I looked for the biaxial strain in the (100) plane that brings the volume per atom of VWC2 (Pmm2) to 9.96 Å³, within 0.02 Å³, using revPBE in GPAW and trying one setting after another. Runs are possible only at -2.25, -1.5, -0.75 and 0 %, so that is the set of settings to choose from.

My starting point was −2.25 %, and the result there was 9.73 Å³. Since the value was too low and stretching a crystal usually gives it more volume, the sensible next step was −0.75 %. It gave 9.97 Å³. Since this lies within the tolerance, the search was complete after two runs.